The aim is to find, among 16 crystals of space group I4/mmm, one with a volume per atom of 12.33 Å³ to within 0.50 Å³. Each candidate was calculated in turn with PBEsol in the unnamed code. The candidates with their known mean atomic mass:

```
candidate      mean atomic mass (u)
K2CuF4                         31.1
LiCu2P2                        39.2
InCo4Sn2Sb                     88.7
CaO2                           24.0
LaPt2Si2                      117.0
Zr3In                          97.1
Ba2CaNb4PbO12                  54.3
BaMn2In2                       95.4
CsAuO                         115.3
HfAl2                          77.5
Ga2PC2                         38.9
BaSrZrSnO6                     53.1
Ta2CuRh                       132.1
Pd3Pt                         128.6
Al3Fe2                         38.5
In4Cu3                         92.8
```

Among earlier results for crystals of space group I4/mmm, those with a higher mean atomic mass mostly have a larger volume per atom, which guides the choice here. The search starts with LiCu2P2, giving 13.90 Å³. The value is too high, so the next candidate, CaO2, has a lower mean atomic mass (24.0 u). It yields 11.87 Å³. This meets the target of 12.33 Å³, so it is the crystal in question.